The aim is to find the pressure at which the isotopically pure lattice thermal conductivity at 300 K of Ba2MgWO6 (Fm-3m) comes to 10.9 W/(m K), within 0.2 W/(m K). Calculations with PET-OMat-S in UPET are used for this. The runs are restricted to the settings 0, 2.5, 5 and 10 GPa. Intermediate values cannot be computed.

Starting at 5 GPa, the result is 8.7 W/(m K).

Too low. With one run only, the direction is unclear, and a second run at 10 GPa is made. It yields 11.0 W/(m K). The target is 10.9 W/(m K), and this result falls within the tolerance. The search ends after two runs.